Calculations with PBEsol in the unnamed code determine at which share of Si replaced by Ge the mean nearest-neighbour distance of PtSi2 (fluorite) reaches 2.5715 Å within 0.0050 Å. Runs exist for 0, 37.5, 62.5, 75 and 100 % and for no other setting.

At 62.5 %, the first run yields 2.5430 Å. This falls short of the target, and a single point does not show which way to move. A run at 75 % gives 2.5739 Å. This lies within tolerance, so the search stops after two runs. By interpolation, the value would be exactly 2.5715 Å at about 74.0 %.